For Sr2TaGaO6 (I4/m), the biaxial strain in the (001) plane giving a maximum zone-centre phonon frequency without LO shift of 815 cm⁻¹, to within 1 cm⁻¹, was sought through a series of calculations with PBE in VASP. Only the settings -1, -0.5, 0, +0.5 and +1 % were open to calculation.

The first run, at 0 %, gave 807 cm⁻¹. With the result too low and no direction yet known, the next run was placed at +1 %. It gave 800 cm⁻¹. The straight line through the two most recent results crossed the target near -1.14 %. At -1 %, the nearest available setting, the result was 815 cm⁻¹. With this value inside the tolerance, the search was complete after three runs.